This section determines the strain along [0001] under uniaxial stress at which CoPtO2 (R-3m) has a density of 11.73 g/cm³, within 0.01 g/cm³, using PET-OMAD-S in UPET. At present, runs can be set up at -1.5, 0, +1.5 and +3 % only.

A first run at 0 % results in 11.79 g/cm³.

So far the value is too high. Since stretching a crystal usually lowers its density, the next setting lies on the side that corrects this, and +1.5 % gives 11.73 g/cm³. That is close enough to 11.73 g/cm³, so the search stops after two runs.